To determine the strain along [010] under uniaxial stress at which ZrHfO4 (Pc) attains an effective hole mass of 1.993 mₑ, within 0.010 mₑ, a series of PBEsol calculations was carried out in GPAW. Calculations are available only at 0, +0.8, +1.6 and +2.4 %, so the search is confined to these settings.

The search begins at 0 %, where the value is 1.941 mₑ. With the first run placed at one end of the range of settings and its result too low, the remaining candidates all lay on one side, and the following run, at +0.8 %, gave 1.991 mₑ. This lies within the tolerance, and the search ended there.